### Adjusting thickness of a film with (0001) faces to set the electron affinity of LiNbO3 (R-3)

The aim is to find the thickness of a film with (0001) faces at which the electron affinity of LiNbO3 (R-3) equals 2.923 eV to within 0.002 eV. Calculations were performed with PBE in CP2K. Structural relaxation was carried out beforehand with PBEsol. Within this data set, the setting takes the values 4.7, 9.4, 14.2 and 18.9 Å only.

The search starts at 4.7 Å, with a result of 2.723 eV. An end setting was used first and its value is too low. Only one side is left to search, and 9.4 Å comes next, with 2.893 eV.

Moving on in the same direction to 18.9 Å gives 2.928 eV. The target lies between the results at 9.4 Å and 18.9 Å, so the next run was made at 14.2 Å, which gives 2.924 eV. The result agrees with the target of 2.923 eV within the tolerance, so no further runs were made.